Here we search for an electron affinity of 4.43 eV, within 0.10 eV, among 9 films that contain oxygen. Candidates are calculated one at a time with LDA in CP2K. We start from the band gap of each candidate, which earlier calculations provide. The values are collected below.

| candidate | crystal structure | film | band gap (eV) |
|---|---|---|---|
| La2O3(0001) | P-3m1 | 6.0 Å | 3.80 |
| AlInCu2O4(010) | C2/m | 7.5 Å | 0.27 |
| Al5GaO9(0001) | – | 13 Å, Ga at the surface | 4.10 |
| Mg3Zn2O5(010) | Immm | 4.2 Å | 2.22 |
| Mg2ZnGeO4(110) | – | 8 Å, Ge at the surface | 1.98 |
| SiO2(100) | rutile | 6.4 Å | 4.90 |
| Al2Ge2O7(001) | C2/c | 13.7 Å | 3.66 |
| Cu3AgO2(0001) | – | 12 Å, O at the surface | 0.82 |
| Ti2SO3(001) | – | 9 Å, S at the surface | 1.85 |

Among films that contain oxygen, earlier results show the electron affinity mostly falling as the band gap rises: a larger band gap usually means a smaller electron affinity. This guides the search.

First we calculate AlInCu2O4(010) and obtain 4.59 eV. Since we are above the target, we move to a larger band gap and try Cu3AgO2(0001), with a band gap of 0.82 eV. This gives 4.79 eV. The result for Cu3AgO2(0001) moved away from the target, against the rule of thumb. So the band gap is not all that counts. We continue the search. Since we are above the target, we move to a larger band gap and try Ti2SO3(001), with a band gap of 1.85 eV. This gives 5.33 eV. This goes against the rule of thumb: Ti2SO3(001) takes us further from the target. Clearly the band gap is not the only factor, and the search goes on. Since we are above the target, we move to a larger band gap and try Al2Ge2O7(001), with a band gap of 3.66 eV. This gives 4.42 eV. This lies within the tolerance of the target, so we have found our crystal.